We seek the pressure for which the mean nearest-neighbour distance of ThRh2 (P6_3/mmc) equals 2.771 Å within 0.002 Å. The calculations are done with r2SCAN+SOC using the unnamed code. The set of possible settings was limited to 0, 1.5, 3, 4.5 and 6 GPa.

A first calculation at 0 GPa returns 2.797 Å. The value obtained so far is too high. Since pressure usually brings the atoms closer together, the search moves to 3 GPa. This run gives 2.780 Å. A straight line through the last two runs reaches the target at about 4.6 GPa. The nearest available setting is 4.5 GPa. It gives 2.772 Å. The result is within the tolerance. No further runs are needed.